For AlAgS2 (P3m1), the thickness of a film with (11-20) faces required to bring the surface energy to 0.420 J/m², within 0.003 J/m², was established by a series of PBEsol calculations with the unnamed code. Only the settings 5.2, 8.7, 12.2 and 15.7 Å could be sampled in the calculations.

The first calculation, performed at 8.7 Å, yielded 0.452 J/m².

The value was too high. To establish the direction of the change, a further run was carried out at 5.2 Å, which gave 0.660 J/m².

As the last step had been taken in the wrong direction, the setting was changed to 12.2 Å on the opposite side, where 0.428 J/m² was obtained.

As the target had not yet been reached, the setting was moved further to 15.7 Å, where 0.420 J/m² was obtained.

The target of 0.420 J/m² is thus met within the tolerance, and the search was concluded after four runs.